Which pressure gives La2InAgSb4 (P-4m2) a volume per atom of 25.6 Å³, to within 0.1 Å³? We find out by calculating with r2SCAN in VASP. We can only run calculations at 0, 1.5, 3 and 6 GPa, so those are the settings we have to work with.

We begin with 0 GPa, which gives 28.2 Å³.

Right now we are too high. Here the physics helps: pressure lowers the volume per atom. That points us to 3 GPa, which gives 26.8 Å³.

The linear estimate from the last two runs puts the target at about 5.6 GPa. So we go to 6 GPa, the nearest setting we have, which gives 25.6 Å³.

We are within the tolerance now, so we can stop. In total it takes three runs.